## On the pressure at which Li3SeS2 (P4/mmm) attains a set mean nearest-neighbour distance

Target: a mean nearest-neighbour distance of 2.540 Å for Li3SeS2 (P4/mmm), within 0.009 Å, reached by adjusting the pressure. Each run is a PBE calculation in Quantum ESPRESSO 7.5. No settings other than 0, 5, 10, 15 and 20 GPa are available for runs.

First, 0 GPa is tried, giving 2.685 Å. So far the result is too high. It is known that pressure usually brings the atoms closer together. The next setting was therefore 10 GPa, which gave 2.577 Å.

The last two runs, joined by a straight line, point to about 13.4 GPa. At 15 GPa, the nearest available, 2.536 Å is obtained. This result lies within the tolerance, so no further runs are needed. Total: three runs.